## Minimum direct gap of Na2Se (antifluorite) as a function of pressure

I ran PBEsol+SOC in GPAW to find the pressure at which Na2Se (antifluorite) reaches a minimum direct gap of 2.095 eV. The tolerance was 0.010 eV. The geometries come from an earlier relaxation with PBEsol. That is not the method behind the values here. Any run would have to use one of 0, 1, 2 and 3 GPa.

I started at 0 GPa. That gives 1.904 eV.

My first run sat at the very end of the available settings. Its value came out too low. So the search can only move in one direction. I ran 1 GPa next. The result is 2.001 eV.

A straight line through the last two runs reaches the target at about 2.0 GPa. The nearest available setting is 2 GPa, which gives 2.090 eV.

That result meets the target within the tolerance. No further runs are needed.